**Adjustment of strain along [001] under uniaxial stress to reach a chosen density for ZrHfTi2Si4 (Pm)**

This section determines the strain along [001] under uniaxial stress at which the density of ZrHfTi2Si4 (Pm) reaches 6.25 g/cm³, within 0.01 g/cm³. The answer is obtained from PET-OMAD-S calculations in UPET. The available runs are restricted to the settings -1.5, 0, +1.5 and +3 %.

A first calculation at 0 % gives 6.27 g/cm³. It is known that stretching a crystal usually lowers its density. With the present value too high, the appropriate next setting is +3 %, and it gives 6.18 g/cm³. The target lies between the results at 0 % and +3 %, so the next run is at +1.5 %, between the two. It gives 6.22 g/cm³. No setting meets the tolerance. The target of 6.25 g/cm³ lies between the results for the neighbouring settings 0 % and +1.5 %, but neither is close enough. The nearer of the two is 0 %, with 6.27 g/cm³. Linear interpolation between the two results reaches the target at about +0.6 %.